Search over biaxial strain in the (001) plane for SiGeO4 (P-42_1m). Target density: 5.352 g/cm³ ± 0.009 g/cm³. Method PET-OMAD-S, program UPET 0.3.1. Runs are possible only at -0.8, 0, +0.8 and +1.6 %.

Run 1: 0 %, result 5.293 g/cm³. As stretching a crystal usually lowers its density, a value that is too low calls for a step toward -0.8 %. That run gives 5.353 g/cm³.

The target is met within tolerance after two runs. No further runs. Interpolated setting for exactly 5.352 g/cm³: about -0.787 %.